Task: find the pressure at which LaFeBi2O6 (R3) has a mean nearest-neighbour distance of 2.1004 Å (tolerance 0.0040 Å). Method: PET-OMat-S, in UPET. Only the settings 0, 5, 10, 15 and 20 GPa are available for calculation.

Starting at 5 GPa: 2.1441 Å. The value is too high. Given that pressure usually brings the atoms closer together, the appropriate next setting is 10 GPa. The run with 10 GPa gives 2.1210 Å. By a straight line through the last two points, the target lies at about 14.5 GPa. Next run at 15 GPa, the nearest possible setting, gives 2.1013 Å. The target is 2.1004 Å, and this result is within the tolerance. Total: three runs.